### Finding the biaxial strain in the (11-20) plane that gives TaSi2 (P6_422) the wanted density

Using PBEsol in VASP 6.6.1, I searched for the biaxial strain in the (11-20) plane at which the density of TaSi2 (P6_422) equals 9.50 g/cm³, within a tolerance of 0.02 g/cm³. Only the settings -2.25, -1.5, -0.75 and 0 % can be run, and no values in between.

The calculation at 0 %, the first of the series, gave 9.17 g/cm³. With the result too low, I relied on the fact that stretching a crystal usually lowers its density. That points towards -1.5 %, which gave 9.38 g/cm³.

Drawing a straight line through the last two results, one arrives at about -2.36 %. The closest setting available is -2.25 %, and it gave 9.49 g/cm³. As this is within the tolerance, no further runs were needed. The search took three runs in total.

The runs described above are listed below in the order in which they were made.

```
strain (%)  density (g/cm³)
0                      9.17
-1.5                   9.38
-2.25                  9.49
```